**Identifying a crystal with a given effective electron mass among sheets that contain selenium**

Among 11 sheets that contain selenium, the crystal with an effective electron mass of 0.09 mₑ, within 0.01 mₑ, was searched for by calculating candidates individually with LDA in CP2K.

Earlier calculations provide the minimum direct gap of each candidate. These are collected in the following table.

| candidate | form | minimum direct gap (eV) |
|---|---|---|
| BiSbTe2Se | 2 layers | 0.47 |
| In2TeSe | 2 layers | 0.84 |
| Sc2TeSeS | single layer | 1.23 |
| ZnSnSe2 | single layer | 1.27 |
| Ga4Se3S | 2 layers | 1.64 |
| GaInSe2 | 4 layers | 0.60 |
| InSbSe3 | 2 layers | 0.73 |
| Bi2Se3 | 2 layers | 0.49 |
| Al4TeSeS2 | single layer | 1.39 |
| SnSe2 | single layer | 1.13 |
| AlSe | 2 layers | 2.36 |

For sheets that contain selenium, previous calculations indicate that those with a larger minimum direct gap mostly also have a larger effective electron mass, and the next candidate was chosen on this basis. The first candidate, SnSe2, gave an effective electron mass of 0.29 mₑ. To lower the value, a candidate with a smaller minimum direct gap was selected. Bi2Se3, with 0.49 eV, gave 0.09 mₑ. This crystal thus satisfies the target of 0.09 mₑ and concludes the search.